Among 15 crystals of space group P4mm that contain ruthenium, we looked for one with a density of states near the Fermi level of 0.73 states/eV per atom, within 0.02 states/eV per atom. The density of states near the Fermi level was calculated with r2SCAN in the unnamed code, candidate by candidate.

For each candidate, the mean atomic mass was known in advance. The table gives it.

| candidate | mean atomic mass (u) |
|---|---|
| NbAlPtRu | 104 |
| NiRuSi2 | 54 |
| CuRuMo2 | 89 |
| TaAl3Ru2 | 77 |
| NbCuRhRu | 90 |
| TaAlNiRu | 92 |
| VIrRuGe | 104 |
| NbAlRhRu | 81 |
| TiIrRuGe | 103 |
| HfTi2RuN4 | 54 |
| TaAlRhRu | 103 |
| TaAlCoRu | 92 |
| TiIrRuW | 131 |
| Ni2Ru2SiGe | 70 |
| Al3CoNiRu | 50 |

The choice followed earlier results for crystals of space group P4mm that contain ruthenium. In these, the density of states near the Fermi level was mostly higher where the mean atomic mass was higher.

The first candidate was CuRuMo2. Its density of states near the Fermi level came out as 0.94 states/eV per atom. Above the target. A crystal with a lower mean atomic mass was needed. We took Ni2Ru2SiGe (70 u), which gave 0.50 states/eV per atom. A linear estimate placed the target at a mean atomic mass of about 80 u. Among the remaining crystals, NbAlRhRu was closest at 81 u. It came out at 0.60 states/eV per atom. The target window for mean atomic mass was set at 81 u to 89 u. It followed from the earlier results and the rule that guided the search. No candidate left untried had a mean atomic mass inside it. The nearest value was NbAlRhRu's, 0.60 states/eV per atom. The search ended there.